We are looking for a crystal with a net spin moment per atom of 2.462 μB, within 0.070 μB, among 15 films with (010) faces. The net spin moment per atom of each candidate is calculated with LDA in SIESTA, one by one. The crystal structures were relaxed beforehand with PBEsol, a different method from the one used for these values.

Previous calculations provide a starting point: the density of states near the Fermi level of each candidate, shown here.

<table>
<tr><th>candidate</th><th>crystal structure</th><th>film</th><th>DOS within 0.2 eV of the Fermi level (states/eV per atom)</th></tr>
<tr><td>Fe2Sb3P(010)</td><td>–</td><td>13 Å, P at the surface</td><td>0.65</td></tr>
<tr><td>CrCo2Pd3O6(010)</td><td>C2/m</td><td>12.8 Å</td><td>0.54</td></tr>
<tr><td>MnFe2Co2(010)</td><td>Imm2</td><td>3.5 Å</td><td>1.41</td></tr>
<tr><td>MnCoP(010)</td><td>Pnma</td><td>6.8 Å</td><td>0.71</td></tr>
<tr><td>Co3B(010)</td><td>Pnma</td><td>9.8 Å</td><td>1.25</td></tr>
<tr><td>Fe3CoNiPd(010)</td><td>Amm2</td><td>7.3 Å</td><td>1.07</td></tr>
<tr><td>Fe2Sb3As(010)</td><td>–</td><td>13 Å, As at the surface</td><td>0.67</td></tr>
<tr><td>TiVO4(010)</td><td>Cmmm</td><td>9.8 Å</td><td>0.37</td></tr>
<tr><td>FeTe2(010)</td><td>–</td><td>9 Å, Te at the surface</td><td>1.03</td></tr>
<tr><td>Zr2VN3(010)</td><td>Immm</td><td>6.7 Å</td><td>0.48</td></tr>
<tr><td>Co3PdPt2O6(010)</td><td>C2/m</td><td>4.2 Å</td><td>1.01</td></tr>
<tr><td>MnFe2Ni3B6(010)</td><td>–</td><td>9 Å, Mn at the surface</td><td>0.45</td></tr>
<tr><td>CrMo(010)</td><td>Cmmm</td><td>6.4 Å</td><td>1.19</td></tr>
<tr><td>TiTaAl3Co(010)</td><td>Amm2</td><td>7.5 Å</td><td>0.75</td></tr>
<tr><td>TaCrN2(010)</td><td>Cm</td><td>6.2 Å</td><td>0.58</td></tr>
</table>

Among films with (010) faces, a higher density of states near the Fermi level has mostly gone together with a larger net spin moment per atom in earlier results. That helps decide which candidate to try.

Our first calculation, for TiTaAl3Co(010), gives 0.000 μB. The value lies below the target. A crystal with a higher density of states near the Fermi level should help, so MnFe2Co2(010) (1.41 states/eV per atom) is next, giving 2.438 μB. This is the crystal we were looking for.